Calculations with ABINIT 10.8.3 at the PBE level are used to find the biaxial strain in the (001) plane at which ZrHfTi2O8 (P-1) has a band gap of 2.09 eV ± 0.01 eV. Runs exist for -2, -1, 0, +1 and +2 % only. Other settings are not covered.

Starting value: 2.14 eV at 0 %. The result is too high. A second point at -1 % is needed to establish the direction. It gives 2.11 eV. From the last two points, a straight line predicts the target at about -1.7 %. Running at -2 %, the nearest available value, gives 2.09 eV. The result matches 2.09 eV within the tolerance. The search ends after three runs.